Our question concerns SnO2 (P4_2/mnm): for which biaxial strain in the (001) plane is its band gap equal to 2.58 eV, within a tolerance of 0.02 eV? We answer it by calculation, using GPAW 26.7.0 with HSE06@PBE. It should be mentioned that the crystal structures were taken from an earlier relaxation with PBEsol. The calculations can be carried out only at the following settings: -1, 0, +1 and +2 %.

A first calculation is made at 0 %. The result is 2.73 eV. The value is above the target, but one run alone does not show which way to move. A second run at +2 % yields 2.52 eV. If we draw a straight line through the last two runs, it meets the target at roughly +1.4 %. We therefore take the nearest available setting, +1 %, and obtain 2.62 eV. No available setting gives a result within the tolerance. The neighbouring settings +1 % and +2 % give results on either side of the target of 2.58 eV, yet both miss it. Of these, +1 % comes closest, with 2.62 eV. Interpolating linearly between them, we would expect the target at about +1.4 %.